Screening crystals of space group Fm-3m for a chosen mean nearest-neighbour distance

This section records a search among 15 crystals of space group Fm-3m for one with a mean nearest-neighbour distance of 2.5739 Å, within 0.0300 Å. Each candidate was calculated in turn with HSE06 in the unnamed code. The mean atomic mass of each candidate is already known and is listed below.

```
candidate  mean atomic mass (u)
Au7Sn                    187.19
InPt7                    185.05
MnFe7                     55.73
Fe7Cu                     56.81
KBaTi2O6                  36.82
KBaHf2O6                  62.94
Mg2Sc6N                   36.93
GaCu7                     64.32
Ba2TaAsO6                 62.65
Ba2LiRuO6                 47.87
BaSrGe2O6                 46.62
TaMo3                    117.20
Nb3Ru                     94.95
TaNb3                    114.92
KBaTa2O6                  63.43
```

For crystals of space group Fm-3m, earlier results indicate that a higher mean atomic mass mostly goes with a larger mean nearest-neighbour distance, and I chose the candidates with this in mind.

For the first candidate, TaNb3, the mean nearest-neighbour distance is 2.8532 Å. Too high, so I looked for a lower mean atomic mass and took GaCu7 (64.32 u). The result is 2.5902 Å. This crystal is the one I was looking for.